Among 12 crystals with the rock-salt structure, the one sought has a linear thermal expansion coefficient at 300 K of 8.8 ×10⁻⁶/K, allowing 0.5 ×10⁻⁶/K. Its linear thermal expansion coefficient at 300 K is obtained candidate by candidate with LDA in VASP.

The table lists the Debye temperature for each candidate, known from earlier calculations.

```
candidate  elastic Debye temperature (K)
LiI                               221.09
AlN                              1231.49
ScP                               557.72
ScAs                              420.60
SnSe                              252.20
CaTe                              259.28
ScS                               531.58
TiN                               961.77
BaSe                              218.92
CaSe                              346.41
SrSe                              275.67
ScN                               926.02
```

For crystals with the rock-salt structure, earlier results show that the linear thermal expansion coefficient at 300 K is mostly smaller where the Debye temperature is higher. This rule guides which candidate comes next.

The first candidate is ScS, with a linear thermal expansion coefficient at 300 K of 11.2 ×10⁻⁶/K. Since the result exceeds the target, ScP follows, its Debye temperature being higher at 557.72 K. The result is 8.9 ×10⁻⁶/K. With this result, the crystal sought has been found, and the search stops after two runs.